**Tuning the band gap of SiGe (Pmma) by thickness of a hydrogen-capped film with (100) faces**

We seek the thickness of a hydrogen-capped film with (100) faces for which the band gap of SiGe (Pmma) equals 2.24 eV within 0.05 eV. The calculations are done with PBE using CP2K. Calculations could be carried out at 4, 5.9, 7.9 and 9.9 Å and at no other settings.

A first calculation at 7.9 Å returns 1.36 eV. The target is higher than this. A second point at 5.9 Å is taken to find the direction. It returns 1.64 eV. Moving further in the same direction, we run at 4 Å. It returns 2.21 eV. The target is reached at 4 Å, with 2.21 eV. In total, three runs were made.